This search looks for the biaxial strain in the (001) plane that gives ScInSiGeO7 (P1) a band gap of 3.851 eV, allowing 0.010 eV. All runs are done in the unnamed code with r2SCAN+D3(BJ)-ATM. The geometries had been relaxed with PBEsol before the present calculations. Only the settings -2.4, -1.2, 0, +1.2 and +2.4 % are accessible to the calculations.

A first calculation at 0 % gives 4.034 eV.

This is above the target. One run does not show which direction lowers the value, so a second run is made at +2.4 %. It gives 3.857 eV. The result matches 3.851 eV within the tolerance. The search ends here.